Screening crystals of the CsCl type for a desired effective hole mass

This search covers 9 crystals of the CsCl type. The target is an effective hole mass of 0.90 mₑ, within 0.03 mₑ, calculated with PBE in VASP for one candidate at a time. Earlier calculations give the minimum direct gap of each candidate, listed below.

```
candidate,minimum direct gap (eV)
CsAu,1.76
RbAu,1.85
NaBr,3.47
KI,3.58
CsH,2.74
NaCl,4.46
NaI,2.82
InI,1.25
CsI,3.77
```

For crystals of the CsCl type, previous results indicate that the effective hole mass is mostly larger where the minimum direct gap is larger. Candidates are chosen accordingly. The first candidate is RbAu, whose effective hole mass comes out as 0.21 mₑ. The value lies below the target. The next candidate has a larger minimum direct gap: KI, at 3.58 eV, which gives 0.90 mₑ. The crystal therefore meets the requirement, and the search stops after two runs.